# Search over biaxial strain in the (001) plane for a target band gap in MgF2 (rutile)

The biaxial strain in the (001) plane is sought at which MgF2 (rutile) has a band gap of 10.99 eV (tolerance 0.01 eV). Runs are done with mBJ in VASP 6.6.1. Prior to these calculations, all structures had been relaxed with PBEsol. The available settings are limited to -3.6, -2.4, -1.2 and 0 %, and no runs are possible in between.

Run 1 at −3.6 %: 11.08 eV.
With −2.4 %, the next run gives 11.02 eV. This follows from the first run, which used the outermost setting and returned a value that was too high, so only one side of the range was left to search.
The last step went the right way but not far enough. The next run, at 0 %, gives 10.88 eV.
Since the target falls between the values at −2.4 % and 0 %, −1.2 % is run next. Result: 10.95 eV.
Outcome: no setting found. The results for the neighbouring settings −2.4 % and −1.2 % enclose the target, 10.99 eV, but each lies outside the tolerance. Of the two, −2.4 % comes closest with 11.02 eV, and interpolating linearly gives the target at roughly −1.9 %.